Finding the right biaxial strain in the (001) plane for a target mean nearest-neighbour distance of BaCaSb4 (Pm)

At what biaxial strain in the (001) plane is the mean nearest-neighbour distance of BaCaSb4 (Pm) equal to 3.1260 Å, within 0.0006 Å? We settle this with PBE calculations in VASP 6.6.1. In this set of calculations, runs are possible at -0.8, 0, +0.8 and +1.6 % and nowhere in between.

At +1.6 %, the first result is 3.1273 Å. So far the result is too high. We know that stretching a crystal usually moves its atoms apart. That points us to 0 %, and this run gives 3.1214 Å. With the target enclosed by 0 % and +1.6 %, we pick +0.8 % from between them and get 3.1257 Å. That meets the target, so we stop after three runs.